### A search of films with (001) faces for a chosen ionisation energy

An ionisation energy of 8.1 eV, within 0.2 eV, is sought among 12 films with (001) faces. The ionisation energy of each candidate is obtained separately from an HSE06 calculation in VASP 6.6.1.

Values of the band gap from earlier calculations are available for all candidates and are shown below.

```
candidate      crystal structure    film  band gap (eV)
Li2O(001)                   Pnma   5.8 Å          3.588
AlSiP3(001)                 Pnma   9.1 Å          0.834
TlCl(001)              rock salt   9.5 Å          3.711
Ta2O5(001)                  C2/c   8.0 Å          4.517
BaTiS4(001)                 C2/c  13.9 Å          2.318
RhSbS(001)                 P2_13  12.0 Å          0.815
SrSnO3(001)                 Pnma   5.7 Å          3.541
AgPbAsS3(001)             P2_1/c   3.6 Å          2.369
Sr2NF(001)                 Fd-3m  13.2 Å          1.678
Sr5TeSe4(001)               I4/m  12.6 Å          3.026
Ca2PN3(001)                 Cmce  11.2 Å          3.460
Li9BiSb2(001)               Immm  13.9 Å          1.354
```

Earlier results for films with (001) faces point to a tendency for the ionisation energy to be higher when the band gap is larger, and the search makes use of this.

The calculation for Li2O(001), the first candidate, yields an ionisation energy of 4.5 eV. Since the result lies below the target, the next candidate should have a larger band gap. The crystal Ta2O5(001), with 4.517 eV, gives 9.5 eV. The value is too high, which points to a smaller band gap. The next choice, TlCl(001) at 3.711 eV, yields 6.1 eV. After three runs, the closest result remains that of Ta2O5(001), at 9.5 eV. The search rule and the values obtained so far indicate that the wanted crystal has a band gap between 3.711 eV and 4.517 eV, and as no untried candidate lies in that range, the search ends without a match.